The task is to find, among 14 crystals that contain ruthenium, a crystal with a formation energy of -1.995 eV/atom to within 0.060 eV/atom. Each candidate is calculated in turn with PBEsol in the unnamed code. Earlier calculations provide the mean nearest-neighbour distance for every candidate, as summarised below.

| candidate | mean nearest-neighbour distance (Å) |
|---|---|
| CuAgIrRu (P4mm) | 2.621 |
| TiRuW2O8 (Cm) | 1.933 |
| Co2IrRuSi4 (Pm) | 2.324 |
| ThRu2Sn2 (I4/mmm) | 2.742 |
| Ru2SiGe (Heusler) | 2.559 |
| Al5Cu3Ru2 (C2/m) | 2.501 |
| HfRuN (P3m1) | 2.128 |
| Ti2AlRu3 (P4/mmm) | 2.608 |
| Ru2WMo (P4/mmm) | 2.722 |
| HfTi2RuN4 (P4mm) | 2.077 |
| CoNiRuSi6 (Imm2) | 2.318 |
| RuOsP4 (P2_1/c) | 2.273 |
| Ta4CoRu (P4/mmm) | 2.576 |
| NbRuMo2 (P4/mmm) | 2.711 |

For crystals that contain ruthenium, earlier results indicate that the formation energy is mostly higher where the mean nearest-neighbour distance is larger, and the search made use of this.

1. The first calculation, for RuOsP4, yields -0.656 eV/atom.
2. Since the result lies above the target, we turn to a crystal with a smaller mean nearest-neighbour distance, namely TiRuW2O8 (1.933 Å), which yields -2.009 eV/atom.

Since this result lies within the tolerance, the crystal is the one sought, and no further candidates were needed.